## Candidates from films that contain aluminium for a required electron affinity

The task is to pick out, from 11 films that contain aluminium, a crystal whose electron affinity is 3.70 eV within 0.05 eV. Candidates are run one after another with PBEsol in Quantum ESPRESSO 7.5. The candidates and their mean nearest-neighbour distances, known from earlier runs:

| candidate | crystal structure | film | mean nearest-neighbour distance (Å) |
|---|---|---|---|
| AlGa3As2P2(010) | Cm | 9.8 Å | 2.37 |
| CaAl2O4(010) | P2_1/m | 9.4 Å | 1.94 |
| Al2O3(11-20) | R-3c | 9.5 Å | 1.83 |
| AlGa4Sb5(11-20) | R3m | 4.3 Å | 2.61 |
| Al5Ga3B2N10(11-20) | – | 8 Å, B at the surface | 1.73 |
| AlN(110) | rock salt | 5.7 Å | 1.91 |
| AlInAsP(11-20) | R3m | 6.1 Å | 2.43 |
| AlP(10-10) | wurtzite | 16.7 Å | 2.34 |
| Al2AsP(11-20) | R3m | 3.9 Å | 2.33 |
| Sc3AlN4(11-20) | R-3m | 7.8 Å | 2.07 |
| Al3Ga2InN6(010) | Cm | 9.6 Å | 1.88 |

Past results for films that contain aluminium: where the mean nearest-neighbour distance is larger, the electron affinity is mostly larger too. Choosing candidates on that basis.

For AlN(110), taken first, the calculated electron affinity is 3.86 eV. The value is too high, so the next pick has a smaller mean nearest-neighbour distance. Al3Ga2InN6(010), with 1.88 Å, gives 4.00 eV. Against the rule of thumb, Al3Ga2InN6(010) ends up further from the target. Evidently the mean nearest-neighbour distance alone does not decide it. Continuing the search. Result above target. Next candidate Al2O3(11-20), whose mean nearest-neighbour distance of 1.83 Å is smaller. It gives 3.71 eV. Match found: this is the crystal that was looked for. Search closed.